### The minimum direct gap of crystals that contain aluminium and the choice of a candidate

This search covers 12 crystals that contain aluminium. The target is a minimum direct gap of 2.8 eV, within 0.2 eV, calculated with r2SCAN in the unnamed code for one candidate at a time. The volume per atom of every candidate is known from previous calculations and is tabulated as follows.

| candidate | structure | volume per atom (Å³) |
|---|---|---|
| SrHfAl2O6 | Imm2 | 10.292 |
| Al2In3Sb5 | Imm2 | 32.729 |
| Sr2NbAlO6 | P4/mmm | 12.038 |
| AlFeO3 | R32 | 9.278 |
| AlGa3Sb4 | P-4m2 | 28.991 |
| InAlN2 | P-6m2 | 12.591 |
| YAl2BiO6 | R32 | 10.435 |
| Al3GaO6 | R3 | 8.772 |
| ZnAlNO | Pca2_1 | 11.011 |
| ScAl2BN4 | P3m1 | 10.307 |
| Al3Ga2P5 | C2 | 20.445 |
| Sc4AlN5 | I4/mmm | 10.855 |

Among crystals that contain aluminium, a larger volume per atom has in earlier results mostly gone with a smaller minimum direct gap. The search makes use of this. Starting with AlGa3Sb4, the result is 0.7 eV. The result falls short of the target, so the search turns to a smaller volume per atom. With Al3Ga2P5, whose volume per atom is 20.445 Å³, the value is 2.4 eV. The value lies below the target. The next candidate has a smaller volume per atom: InAlN2, at 12.591 Å³, which gives 1.8 eV. With InAlN2, the value moved the wrong way, despite the guide. The volume per atom does not account for everything, and further candidates are calculated. As the value is below the target, Al3GaO6 is tried next, having a smaller volume per atom (8.772 Å³). It yields 5.9 eV. A linear estimate places the target at a volume per atom of about 11.660 Å³. Among the remaining candidates, Sr2NbAlO6 is nearest with 12.038 Å³, and its result is 1.5 eV. A straight line through the last two results puts the target at a volume per atom of about 11.073 Å³. Of the candidates left, ZnAlNO comes nearest (11.011 Å³), and it gives 2.7 eV. This matches the target of 2.8 eV within the tolerance, so the search is complete.